Which biaxial strain in the (100) plane gives GeSnSb4Te8 (Cm) a volume per atom of 30.920 Å³? A deviation of up to 0.030 Å³ is accepted. The volume per atom is calculated with PBE+D3(BJ) in VASP. Runs are possible only at -1.5, -1, -0.5 and 0 %.

At -0.5 %, the result is 30.875 Å³.
The result is too low, and stretching a crystal usually gives it more volume. So 0 % is the next setting. It yields 31.002 Å³.
The search ends without a match. The target, 30.920 Å³, lies between the results for -0.5 % and 0 %, and both miss the tolerance. Closest: -0.5 %, giving 30.875 Å³. Linear interpolation puts the target near -0.32 %.